Among 10 crystals of space group Cm, one is sought with a minimum direct gap of 0.68 eV, within 0.07 eV. Since each minimum direct gap must be calculated with LDA in VASP, the candidates are taken one by one.

For each candidate, the volume per atom has already been calculated. These values are collected in the following table.

| candidate | volume per atom (Å³) |
|---|---|
| WMoSeS3 | 17.720 |
| YSc3InN5 | 11.829 |
| AlIn3N4 | 13.793 |
| Y3AlGaIn3N8 | 12.056 |
| AlIn3As4 | 26.103 |
| AlIn3P4 | 23.533 |
| Si3Ge5 | 21.426 |
| Al2Ga3InN6 | 11.418 |
| AlGaIn2O6 | 10.965 |
| AlGa4InN6 | 11.570 |

Among crystals of space group Cm, a larger volume per atom has mostly been found together with a smaller minimum direct gap in earlier results. The search makes use of this.

The first candidate is WMoSeS3, and its minimum direct gap comes out as 1.51 eV. The result exceeds the target. The next candidate therefore has a larger volume per atom: AlIn3P4 (23.533 Å³), which gives 1.16 eV. Since the value lies above the target, AlIn3As4 follows, with its larger volume per atom of 26.103 Å³. It yields 0.16 eV. The search is therefore concluded without a crystal that meets the target of 0.68 eV. On the evidence collected and by the search rule, the volume per atom of the wanted crystal should lie between 23.533 Å³ and 26.103 Å³. No candidate that has not yet been computed lies in this range. Of the crystals examined, AlIn3P4 came closest, with 1.16 eV.